We ask which of 9 point defects in crystals that contain tungsten has a change in volume per atom of 0.51 %, within 0.08 %. The change in volume per atom is calculated with r2SCAN+D3(BJ) in VASP 6.6.1, one candidate at a time.

Earlier calculations provide the distance to the site's neighbours for all of the candidates, summarised in the table that follows.

\begin{tabular}{lrrr}
\hline
candidate & crystal structure & defect & mean distance to neighbours (Å) \\
\hline
W2Mo2SeS7 & P3m1 & 14.3\% P & 2.41 \\
Ta2W2TeSe7 & Cm & Cl-doped, cell of 24 atoms & 2.53 \\
W2Te2SeS & P3m1 & As-doped, cell of 24 atoms & 2.55 \\
W3MoSe8 & P-6m2 & Te-doped, cell of 36 atoms & 2.70 \\
WMoSe2S2 & P3m1 & Ta-doped, cell of 24 atoms & 2.50 \\
ReW2MoSe8 & Pmm2 & As-doped, cell of 24 atoms & 2.54 \\
WMo3S8 & Pmm2 & Br-doped, cell of 24 atoms & 2.65 \\
WSeS & P-3m1 & Br-doped, cell of 24 atoms & 2.65 \\
TaWS4 & P-3m1 & 4.17\% As & 2.60 \\
\hline
\end{tabular}

Within point defects in crystals that contain tungsten, earlier results link a larger distance to the site's neighbours to a larger change in volume per atom in most cases, which offers a guide for the search.

A first calculation on Te-doped W3MoSe8 yields 1.06 %. Since the value is too high, we move to a crystal with a smaller distance to the site's neighbours, namely Br-doped WMo3S8 at 2.65 Å. Its result is 1.48 %. The value for Br-doped WMo3S8 went away from the target rather than toward it. Clearly the distance to the site's neighbours is not the whole story, and the search continues. As the value is too high, the next candidate should have a smaller distance to the site's neighbours. For As-doped ReW2MoSe8, with 2.54 Å, the calculation gives −1.56 %. The last two results, joined by a straight line, point to a distance to the site's neighbours of about 2.61 Å. We take TaWS4 with 4.17% As, whose distance to the site's neighbours of 2.60 Å is closest, and obtain 0.48 %. The search thus ends with this crystal, which matches the target of 0.51 % within the tolerance. In total it took four runs.